Setting the minimum direct gap of SnO2 (rutile) by biaxial strain in the (001) plane

For SnO2 (rutile), the biaxial strain in the (001) plane is varied until the minimum direct gap lies within 0.010 eV of 2.706 eV. The minimum direct gap at each setting is calculated with HSE06 in VASP. Crystal structures were taken from earlier PBEsol relaxations. Runs are available only at -0.75, 0, +0.75 and +1.5 %.

At 0 %, the starting point, the result is 2.627 eV.

The value falls short of the target. With a single point the direction is unknown, so the next run is at -0.75 %, giving 2.705 eV. The search is complete after two runs, since this value is within the tolerance.